At which strain along [001] under uniaxial stress does the band gap of Zr2NbAlO8 (I-4) reach 5.28 eV, within 0.01 eV? GLLB-SC calculations in GPAW answer this. All crystal structures had been relaxed with r2SCAN before these calculations. You can run the calculation at -3, -2, -1 and 0 %, but at no other setting.

Starting point: 0 %, giving 5.42 eV. The first run used an end setting of the range and its result was too high, so only settings on one side remain. The next is -1 %, which gives 5.36 eV. The linear estimate from the last two runs is about -2.3 %, so the next run is at -2 %, the closest available setting: 5.28 eV. That meets the target 5.28 eV within the tolerance. Search complete after three runs.